# Matching a required formation energy among crystals of space group R-3

Task: find which of 8 crystals of space group R-3 has a formation energy of -1.2504 eV/atom, within 0.0700 eV/atom. Formation energy is calculated one candidate at a time with PET-MAD-S 1.6 in UPET. Known mean atomic mass for all candidates is listed below.

```
candidate  mean atomic mass (u)
CuAg5Sn6                  109.6
TiZnF6                     28.4
CsBrF6                     40.9
TiZnBr6                    74.1
LiBiCl6                    53.6
RbAsF6                     34.3
TiZnI6                    109.3
TiZnCl6                    40.7
```

Among crystals of space group R-3, a higher mean atomic mass has mostly gone with a higher formation energy in earlier results. The search uses this to choose candidates. Starting with CuAg5Sn6, the calculated formation energy is 0.0971 eV/atom. TiZnBr6 follows, chosen for its lower mean atomic mass of 74.1 u. Result: -1.2452 eV/atom. That meets the target within the tolerance. This crystal is the one sought, and the search ends here.